Target: a maximum zone-centre phonon frequency without LO shift of 387.29 cm⁻¹ for GaP (wurtzite), within 0.50 cm⁻¹. Setting varied: pressure. Method: PBEsol+D4 in the unnamed plane-wave code. The data set covers 0, 0.5, 1, 1.5 and 2 GPa and no other settings.

At 1 GPa, the first run gives 382.06 cm⁻¹.

The result is below the target. A second run at 0.5 GPa shows the direction. It gives 379.37 cm⁻¹.

A linear estimate places the target at about 1.97 GPa. So the next run is at 2 GPa, which gives 387.31 cm⁻¹.

This matches the target of 387.29 cm⁻¹ within the tolerance. The search stops after three runs.